Finding the strain along [001] under uniaxial stress that gives Ce2Al2SiGe (Imm2) the wanted mean nearest-neighbour distance

We seek the strain along [001] under uniaxial stress at which Ce2Al2SiGe (Imm2) attains a mean nearest-neighbour distance of 2.671 Å to within 0.001 Å, determining it through MACE-MPA-0 calculations in MACE 0.3.16. Because runs can be performed only at -2, -1, 0, +1 and +2 %, the discussion that follows is confined to these settings.

At 0 %, the initial calculation yields 2.694 Å. The result so far was too high, and since stretching a crystal usually moves its atoms apart, the next run used -1 %, which gave 2.684 Å. A linear estimate based on the two latest runs gives roughly -2.3 %, and the calculation at the closest available setting, -2 %, returns 2.671 Å. With 2.671 Å at -2 %, the target of 2.671 Å is met after three runs.